For AlRu (CsCl type), the question is which uniaxial strain along z gives a shortest interatomic distance of 2.571 Å within 0.002 Å. Each run is a PBEsol calculation in the unnamed plane-wave code. Calculations are available only at -3, -2.5, -1.5, -1, -0.5, 0, +1, +2, +2.5 and +3 %.

First run: -3 %, giving 2.553 Å.

The last result is too low. As stretching a crystal usually moves its atoms apart, the next candidate is -2.5 %, whose run gives 2.557 Å.

Since the last step fell short in the right direction, the search moves on to -1 %. The result is 2.570 Å.

This value is close enough to 2.571 Å, so no further runs are needed. Total: three runs.